In this example we search for a value of the biaxial strain in the (11-20) plane. At that value, the minimum direct gap of MgZn2CdO4 (R3m) should be 0.697 eV, give or take 0.006 eV. We use r2SCAN in VASP 6.6.1 for every run. Keep in mind that only a few settings are available. They are 0, +1, +2 and +3 %.

We begin at 0 %. The first run gives 0.772 eV. The first run sat at one end of the range of settings, and its result came out too high. That leaves settings on one side only. The next run, at +1 %, gives 0.738 eV. From the last two runs, a linear estimate gives about +2.2 %. The nearest available setting is +2 %. It yields 0.697 eV. That is what we wanted. The target of 0.697 eV is reached within the tolerance, and the search ends after three runs.